## Locating a crystal with a set minimum direct gap among crystals that contain tantalum

Which of 11 crystals that contain tantalum has a minimum direct gap of 3.91 eV, within 0.07 eV? Candidates are run in turn with LAK in VASP 6.6.1.

Table of mean nearest-neighbour distances for all candidates, taken from earlier calculations:

```
candidate	structure	mean nearest-neighbour distance (Å)
Na2TaNbO6	Pmm2	2.0335
YTaGe2O8	I-4m2	1.8262
TaRuSb	half-Heusler	2.6948
LiTaO3	Fd-3m	2.1088
Ba2ScTaO6	P4/mmm	2.1885
TaNbIn2O8	P2	1.9783
ScTaSn2O6	Fm-3m	2.1854
Li2TaNbO6	Fm-3m	2.1412
KTaO3	Fd-3m	2.1460
LaTaO4	Cmmm	2.0647
Ta2O5	C2/c	1.8935
```

Among crystals that contain tantalum, a larger mean nearest-neighbour distance has mostly gone with a smaller minimum direct gap in earlier results, and the search uses this to choose the next candidate.

1. Starting with TaRuSb, the calculated minimum direct gap is 2.22 eV.
2. Too low. Moving to a smaller mean nearest-neighbour distance, Ba2ScTaO6 (2.1885 Å) is calculated and yields 1.79 eV.
3. Ba2ScTaO6 deviates from the expected trend: its value moved away from the target. Mean nearest-neighbour distance alone does not determine the outcome. Continuing. Since the result is below target, YTaGe2O8 is chosen for its smaller mean nearest-neighbour distance of 1.8262 Å. It gives 4.43 eV.
4. A straight line through the last two results puts the target at a mean nearest-neighbour distance of about 1.8976 Å. Of the remaining candidates, Ta2O5 (1.8935 Å) is nearest. It gives 3.96 eV.

This crystal meets the target, and no further candidates need to be checked.